**Search over biaxial strain in the (110) plane for a target volume per atom in La3In (Cu3Au type)**

Below, the biaxial strain in the (110) plane is varied for La3In (Cu3Au type) until its volume per atom lies within 0.090 Å³ of 31.863 Å³. The calculations were done in MACE 0.3.16 with MACE-MPA-0. Results can be looked up for the settings -2, -1, 0, +1 and +2 %, but not for any intermediate setting.

We start at 0 %, which gives 32.694 Å³. The value so far is too high. Since stretching a crystal usually gives it more volume, the next run moves to −1 %, which gives 32.245 Å³. From a linear estimate based on the last two runs, the target should lie at about −1.9 %. Running at −2 %, the closest available setting, gives 31.817 Å³. This is within the tolerance, so the search stops here.